Finding the share of Pt replaced by Ni that gives PtAs2 (Pa-3) a target longitudinal speed of sound

Here I determine, with PBEsol calculations in the unnamed code, the share of Pt replaced by Ni at which PtAs2 (Pa-3) has a longitudinal speed of sound of 5.194 km/s within 0.020 km/s. Only the settings 0, 25, 50, 75 and 100 % can be calculated here.

My first run is at 100 % and yields 5.454 km/s. At the extreme setting used first, the computed value is too high. The remaining settings lie on a single side, and 50 % is taken next. It gives 5.185 km/s. It meets the target of 5.194 km/s within the tolerance, so I made no further runs.